## Which of the crystals of space group R3 has the wanted band gap

Here is how I searched 13 crystals of space group R3 for a band gap of 3.610 eV, within 0.100 eV. The runs used PBE in ABINIT, one candidate at a time. Before these runs, the structures were relaxed with a different method, PBEsol.

These are the known mean atomic masses of the candidates:

```
candidate  mean atomic mass (u)
Li2TaNbO6                    38
Y2ScAlO6                     35
Al2Te3                       87
Al5BN6                       19
ScAl2InO6                    31
Al2Se3                       58
AlGa2InS6                    47
NaLiBi2O6                    54
ZnCd5S6                      68
Al3InO6                      29
Na2ZrMoO6                    33
AlInO3                       38
Cr3MoSi4                     46
```

Among crystals of space group R3, a higher mean atomic mass mostly goes with a smaller band gap. That guides the choice here.

The first run was for Al3InO6. It gave a band gap of 3.753 eV.

Too high. Next was ScAl2InO6, with a higher mean atomic mass of 31 u. The result was 3.554 eV.

That matches 3.610 eV within the tolerance. This is the one. It took two runs.